Goal: among 14 point defects in crystals that contain nitrogen, find one whose substitution energy is 4.759 eV, allowing 0.200 eV either way. We run MACE-MPA-0+D3(BJ) in MACE 0.3.16 for one candidate at a time.

Here is the change in volume per atom of each candidate, taken from earlier calculations.

<table>
<tr><th>candidate</th><th>crystal structure</th><th>defect</th><th>change in volume (%)</th></tr>
<tr><td>YScAl2N4</td><td>R-3m</td><td>S-doped, cell of 32 atoms</td><td>3.418</td></tr>
<tr><td>Sc5InN6</td><td>P2/m</td><td>C-doped, cell of 24 atoms</td><td>1.311</td></tr>
<tr><td>GaAlN2</td><td>Pmn2_1</td><td>O-doped, cell of 32 atoms</td><td>0.666</td></tr>
<tr><td>YScAlN3</td><td>P3m1</td><td>O-doped, cell of 24 atoms</td><td>-0.754</td></tr>
<tr><td>ZnGeN2</td><td>R3m</td><td>Ag-doped, cell of 28 atoms</td><td>1.140</td></tr>
<tr><td>AlGaInN3</td><td>Cm</td><td>Ge-doped, cell of 36 atoms</td><td>-1.685</td></tr>
<tr><td>Ga5InN6</td><td>P3m1</td><td>Si-doped, cell of 36 atoms</td><td>-1.032</td></tr>
<tr><td>Y2Sc3In2N7</td><td>Imm2</td><td>Pb-doped, cell of 28 atoms</td><td>2.262</td></tr>
<tr><td>Sc5AlN6</td><td>P2/m</td><td>S-doped, cell of 24 atoms</td><td>4.150</td></tr>
<tr><td>YAl3N4</td><td>P3m1</td><td>C-doped, cell of 32 atoms</td><td>0.684</td></tr>
<tr><td>Ga6AsN5</td><td>P31m</td><td>Pb-doped, cell of 36 atoms</td><td>2.796</td></tr>
<tr><td>Sc3Al2GaN6</td><td>Cm</td><td>In-doped, cell of 24 atoms</td><td>6.370</td></tr>
<tr><td>Si2GeN4</td><td>Cc</td><td>Sb-doped, cell of 28 atoms</td><td>4.764</td></tr>
<tr><td>GaN</td><td>zinc blende</td><td>Si-doped, cell of 54 atoms</td><td>-0.893</td></tr>
</table>

The choice is guided by a trend seen in earlier results for point defects in crystals that contain nitrogen: the ones with a larger change in volume per atom mostly have a higher substitution energy.

We start with Si-doped Ga5InN6, which gives -0.885 eV. That is too low. The next candidate, Sb-doped Si2GeN4, has a larger change in volume per atom (4.764 %) and gives 4.670 eV. This crystal meets the target of 4.759 eV within the tolerance, and the search ends.